Among 12 crystals that contain nitrogen, we look for a maximum zone-centre phonon frequency without LO shift of 671.76 cm⁻¹, within 7.00 cm⁻¹, by computing one candidate at a time with PET-OMAD-S in UPET 0.3.1.

Earlier calculations give the following values of mean nearest-neighbour distance for the candidates.

```
candidate   structure  mean nearest-neighbour distance (Å)
YScAl2N4         C2/m                                 2.11
Hf3Sn3N8         R-3m                                 2.11
AlGa5PN5         P3m1                                 1.97
AlGa4InN6        P3m1                                 1.95
Ti2Nb3CN4        Immm                                 2.14
TaN          P6_3/mmc                                 2.21
Zr4Al2CN        P-3m1                                 2.44
Zr2Ti3N5         C2/m                                 2.13
Nb5MoN6          Amm2                                 2.18
Ti8Mo4CN3       P-3m1                                 2.26
GaInSbN          P3m1                                 2.19
Sc3GaIn3N7        R3m                                 2.24
```

The choice of candidates follows a trend seen in earlier results for crystals that contain nitrogen. In these, a larger mean nearest-neighbour distance usually comes with a lower maximum zone-centre phonon frequency without LO shift.

1. The search begins with Nb5MoN6, which yields 655.80 cm⁻¹.
2. The result lies below the target, which points to Ti2Nb3CN4 with its smaller mean nearest-neighbour distance of 2.14 Å. It yields 669.37 cm⁻¹.

This crystal is therefore the one we look for, and the search ends.